For BP (zinc blende), the strain along [111] under uniaxial stress is sought that brings the Debye temperature to 1071 K, within 1 K, using PBEsol calculations in Quantum ESPRESSO. No setting other than -0.75, 0, +0.75 and +1.5 % can be run.

Run one, at 0 %: 1067 K.

This is too low, and a single run does not show which way to go. A second run at -0.75 % gives 1071 K.

This is within the tolerance, so the search ends.